PdTe2 (CdI2 type): choice of share of Pd replaced by Pt for a target longitudinal speed of sound

For PdTe2 (CdI2 type), the share of Pd replaced by Pt is varied until the longitudinal speed of sound comes within 0.080 km/s of 3.290 km/s. All runs use PET-OMAD-S in UPET. Runs are available only at 0, 33.3, 66.7 and 100 %.

The search starts at 0 %. The result there is 3.660 km/s.
The search began at the end of the range. That first value was too high. So the remaining settings all lie on one side. Next comes 66.7 %, which gives 3.426 km/s.
The direction was right, the distance too short. A run at 100 % gives 3.041 km/s.
Between 66.7 % and 100 % there is no further setting. The target of 3.290 km/s lies between their two results. Each misses it by more than the tolerance. The closer is 66.7 %, giving 3.426 km/s. A linear estimate places the target near 78 %.

The following table collects the runs discussed above, from first to last.

| share replaced (%) | longitudinal speed of sound (km/s) |
|---|---|
| 0 | 3.660 |
| 66.7 | 3.426 |
| 100 | 3.041 |